Which of 9 crystals that contain potassium has an effective electron mass of 0.18 mₑ, within 0.02 mₑ? To answer this, we calculate the effective electron mass of one candidate after another with LDA in VASP. The geometries were not optimized anew: they had been relaxed beforehand with PBE. The table below lists the band gap of the candidates, as obtained in earlier calculations.

```
candidate	band gap (eV)
K2SnPbCl6 (P4/mmm)	1.2
KIn2AgS4 (I-4)	0.7
KYC4 (C2/m)	2.1
KNaPdH4 (I-4m2)	2.1
K4Ag2BiSb (Amm2)	0.8
CsK3Ag2BiSb (Pm)	0.7
CsKPdBr4 (Pmmm)	1.2
K3Cd2Cl7 (I4/mmm)	2.2
KIn2AgTe4 (I-4)	0.3
```

Since earlier results for crystals that contain potassium show that a larger band gap mostly accompanies a larger effective electron mass, we let the band gap guide the choice.

For KIn2AgTe4, the first candidate, the effective electron mass is found to be 0.07 mₑ.

The value lies below the target, which points to a crystal with a larger band gap. For CsK3Ag2BiSb, with 0.7 eV, the result is 0.19 mₑ.

This crystal is therefore the one sought, and the search ends here.